Finding the biaxial strain in the (0001) plane that gives Si (R-3) a target minimum optical phonon frequency

Target: a minimum optical phonon frequency of 119.0 cm⁻¹ ± 1.0 cm⁻¹ for Si (R-3). The setting varied is biaxial strain in the (0001) plane, and each run is a PBE calculation in VASP. The available settings are limited to -2, -1, 0, +1 and +2 %.

A first calculation at 0 % returns 130.4 cm⁻¹. As the result exceeds the target and one run cannot indicate the way to go, a further calculation is done at −1 %, with a result of 125.4 cm⁻¹. The last two runs, joined by a straight line, point to about −2.3 %. Taking the nearest available setting, −2 %, gives 119.4 cm⁻¹. The value is accepted, being within the tolerance, and the search ends.